Finding the biaxial strain in the (0001) plane that gives Ti2ZnCdO6 (R3) the wanted strain normal to the plane

Goal: find the biaxial strain in the (0001) plane at which Ti2ZnCdO6 (R3) has a strain normal to the plane of -0.4 %, give or take 0.1 %. Method: MACE-MPA-0 in MACE. The settings we could run are -1, -0.5, +0.5 and +1 %. Nothing in between was computed.

First run at -1 %: 0.8 %.

The value so far is too high. Since a crystal that is stretched in a plane usually gets thinner across it, the next run goes to -0.5 %, which gives 0.4 %.

Drawing a straight line through the last two results puts the target near +0.50 %. I ran the nearest setting, +0.5 %, and got -0.4 %.

This one is inside the tolerance, and the search ends with three runs.

For reference, these are all the runs from this search, in the order they were carried out.

```
strain (%)  normal strain (%)
-1                        0.8
-0.5                      0.4
0.5                      -0.4
```